For Hf2Sn2SeS7 (Cm), the biaxial strain in the (001) plane is sought that yields a density of 5.556 g/cm³, with a tolerance of 0.020 g/cm³. Answers are obtained from PBEsol calculations carried out with VASP 6.6.1. Calculations could be carried out only at -2, -1, 0, +1 and +2 %.

An initial calculation at 0 % yields 5.378 g/cm³. The current value is too low. As stretching a crystal usually lowers its density, the appropriate next setting is -1 %, for which the calculation returned 5.465 g/cm³. The straight line through the preceding two runs meets the target at roughly -2.0 %. At the nearest available setting, -2 %, the result is 5.553 g/cm³. The value thus meets the target of 5.556 g/cm³ within the stated tolerance, and the search ends here after three runs.